In this example we search 14 films that contain calcium for one with a work function of 4.1 eV, within 0.1 eV. Each candidate's work function is calculated in turn with PBE in VASP 6.6.1.

Here is the mean nearest-neighbour distance of each candidate, as found in earlier calculations.

```
candidate       crystal structure                     film  mean nearest-neighbour distance (Å)
Ca2Sn(001)                   Pnma                    9.6 Å                                3.200
Ca2LaY(0001)                    –   9 Å, Ca at the surface                                3.546
Ca2ZnPt(010)                 Amm2                    6.3 Å                                2.756
CaLa5(010)                   C2/m                    7.5 Å                                3.573
Sr3Ca(111)                      –  14 Å, Ca at the surface                                4.056
CaCo2As2(100)              I4/mmm                    6.0 Å                                2.412
CaPd2Ge2(100)              I4/mmm                    4.4 Å                                2.569
Ca2LiMg(110)              Heusler                    8.4 Å                                3.335
BaCaSb4(010)                    –   9 Å, Ba at the surface                                3.046
CaTiBePb2(100)             P4/nmm                    6.7 Å                                2.729
SrCaMg2(11-20)                  –   7 Å, Sr at the surface                                3.326
CaB6(110)                   Pm-3m                   11.7 Å                                1.857
CaAg(010)                    Cmcm                   17.1 Å                                3.028
Sr6CaY(111)                     –   14 Å, Y at the surface                                3.961
```

In earlier results for films that contain calcium, the mean nearest-neighbour distance and the work function mostly move in opposite directions, with a larger mean nearest-neighbour distance going with a smaller work function. This tells us which candidate to pick.

1. We start with Ca2Sn(001), whose work function comes out as 3.1 eV.
2. That falls short of the target, so we choose a candidate with a smaller mean nearest-neighbour distance, namely CaPd2Ge2(100) at 2.569 Å. The calculation gives 4.0 eV.

This is close enough, so this crystal is our answer after two runs.